Which of 11 crystals that contain aluminium has an effective hole mass of 0.537 mₑ, to within 0.050 mₑ? Calculations with LDA in CP2K 2026.2, one candidate at a time, answer this. The geometries used here come from an earlier relaxation with rev-vdW-DF2. We already have the band gaps of all the candidates from earlier work:

\begin{tabular}{lr}
\hline
candidate & band gap (eV) \\
\hline
Al3B5P8 (Pmm2) & 0.64 \\
Al2GaBN4 (P3m1) & 1.67 \\
AlGa2N3 (Cmcm) & 1.77 \\
Al2GaBN4 (Pmm2) & 1.80 \\
AlBN2 (Pmm2) & 2.66 \\
AlBN2 (Pmma) & 2.38 \\
Cr3AlCl4O4 (Amm2) & 0.63 \\
AlBP2 (Pmm2) & 0.39 \\
AlGa2B3N6 (R3) & 2.12 \\
Al3B5As8 (Pmm2) & 0.57 \\
YAlB2N4 (P3m1) & 0.46 \\
\hline
\end{tabular}

Previous results for crystals that contain aluminium point to a trend: a larger band gap mostly comes with a larger effective hole mass. The search follows this trend.

Starting with AlGa2B3N6, the result is 1.171 mₑ. Since the value is too high, a crystal with a smaller band gap comes next. That is Al2GaBN4 (P3m1), at 1.67 eV, and it yields 0.510 mₑ. That matches the target of 0.537 mₑ, and the search stops after two runs.